Of 13 crystals that contain phosphorus, one is sought whose mean nearest-neighbour distance is 2.4213 Å, within 0.0200 Å. Runs use PET-OMAD-S in UPET 0.3.1, one candidate after another.

Below are the candidates and their already known mean atomic mass.

| candidate | mean atomic mass (u) |
|---|---|
| Al3InAs2P2 (Pmm2) | 50.94 |
| BaGaCuP2 (I-4m2) | 66.51 |
| Ga3P2N (Cmc2_1) | 47.52 |
| Al3AsP2 (Pmn2_1) | 36.30 |
| AlGaPN (Cm) | 35.42 |
| GaIn3Sb2P2 (Cmm2) | 89.96 |
| RuP2 (Pnnm) | 54.34 |
| BePbP2 (R3m) | 69.54 |
| GaInAsP (Pm) | 72.61 |
| AlGa2AsP2 (Imm2) | 50.55 |
| Ga4As3P (Pc) | 66.83 |
| GaB3P4 (P-43m) | 28.26 |
| Al2InP3 (P3m1) | 43.62 |

For crystals that contain phosphorus, earlier results link a higher mean atomic mass with a larger mean nearest-neighbour distance in most cases. That trend steers the choice of candidate.

For AlGa2AsP2, the first candidate, the mean nearest-neighbour distance is 2.3709 Å.

The result falls short. Choosing a higher mean atomic mass leads to RuP2 (54.34 u), which gives 2.2720 Å.

RuP2 does not follow the guide: its result is further off. Mean atomic mass alone does not decide the matter, and the search continues. Since the value is too low, BePbP2 is chosen for its higher mean atomic mass of 69.54 u. Its result is 2.3025 Å.

Since the value is too low, GaIn3Sb2P2 is chosen for its higher mean atomic mass of 89.96 u. Its result is 2.5393 Å.

Joining the last two points with a straight line gives a mean atomic mass near 79.78 u. GaInAsP, with 72.61 u, is nearest among the rest and gives 2.4354 Å.

Having found the crystal that meets the target, the search stops after five runs.